Which of these 10 films that contain zirconium has an electron affinity of 1.68 eV, within 0.09 eV? We calculate the electron affinity one candidate at a time with HSE06 in VASP 6.6.1. Before these calculations, we relaxed all structures with PBEsol. From previous calculations we know the band gap for every candidate. Here they are:

```
candidate          crystal structure                     film  band gap (eV)
ZrPtSn2Te8(110)                    –  11 Å, Zr at the surface           0.43
ThZrAg2P2O2(100)                   –   8 Å, Zr at the surface           0.67
ZrTiS4(010)                   P2_1/m                    3.7 Å           2.34
ZrHfO4(001)                        –    7 Å, O at the surface           5.20
ZrTiO4(100)                        –   10 Å, O at the surface           3.95
ZrSe2(100)                    P2_1/c                    6.4 Å           0.47
ZrSiC2(11-20)                    R3m                    4.9 Å           0.46
ZrSO(001)                      P2_13                   11.4 Å           2.95
Zr5Ti5Se2O18(100)                  –  10 Å, Se at the surface           3.47
Zr5Ti5S2O18(100)                   –   10 Å, S at the surface           3.81
```

Previous calculations on films that contain zirconium show a pattern: where the band gap is larger, the electron affinity is mostly smaller. This steers our choice. The first candidate is ZrSe2(100), and it gives 4.91 eV. The value is too high, so we went for ZrTiO4(100), which has a larger band gap of 3.95 eV. It gives 3.44 eV. That is too high, so we moved to a crystal with a larger band gap: ZrHfO4(001), at 5.20 eV. It gives 1.67 eV. This is the one we were looking for, found after three runs.